Screening crystals of space group C2/m for a chosen formation energy

We are looking among 12 crystals of space group C2/m for one with a formation energy of −2.20 eV/atom, give or take 0.10 eV/atom. Each candidate is calculated separately with WC in SIESTA.

For each candidate, the volume per atom is already known from earlier calculations, as listed here.

| candidate | volume per atom (Å³) |
|---|---|
| CdCuS2 | 18.436 |
| Ni2PdSb4 | 19.762 |
| Ni3Sb4 | 18.582 |
| LiCuO2 | 9.274 |
| LuInO3 | 13.715 |
| Ca2Mn3O8 | 11.376 |
| Li2AgF3 | 10.669 |
| TiMo | 15.858 |
| ZrHfN2 | 11.720 |
| Co3Bi2S2 | 17.482 |
| Al3Ag | 16.441 |
| Ba2LaSbO6 | 16.175 |

Earlier results for crystals of space group C2/m show that those with a larger volume per atom mostly have a higher formation energy. We use this to choose the next candidate.

Starting with Ca2Mn3O8, we get −2.47 eV/atom. Below the target, so a larger volume per atom is next: ZrHfN2 with 11.720 Å³. Result: −2.16 eV/atom. The search stops with this crystal, since it is the one we were looking for.